Calculations with r2SCAN in VASP are used to find the pressure at which the density of HfSiO4 (I4_1md) comes to 7.96 g/cm³, to within 0.03 g/cm³. Calculations are available only at 0, 5, 10, 15 and 20 GPa.

At 0 GPa, the starting point, the calculation gives 7.40 g/cm³. Pressure raises the density, as is known. As the value so far is too low, the search continues with 5 GPa, which produces 7.55 g/cm³. The last two results, joined by a straight line, point to about 18.7 GPa. The nearest available setting is used, at 20 GPa, and gives 7.95 g/cm³. This satisfies the tolerance. The search therefore ends, having required three runs in total.